Goal for GaSe (P-6m2): find the strain along [1-100] under uniaxial stress at which its volume per atom reaches 24.03 Å³, within 0.02 Å³. We calculate this with r2SCAN+D3(BJ) in VASP. The available settings are limited to -3.6, -2.4, -1.2 and 0 %, and the answer must be sought among these.

The first run, at -2.4 %, gives 24.19 Å³. With the value too high and knowing that stretching a crystal usually gives it more volume, we step over to -3.6 %. That run gives 24.02 Å³. Close enough to 24.03 Å³, so we're done. If we interpolate between the runs, the exact value of 24.03 Å³ falls at about -3.53 %.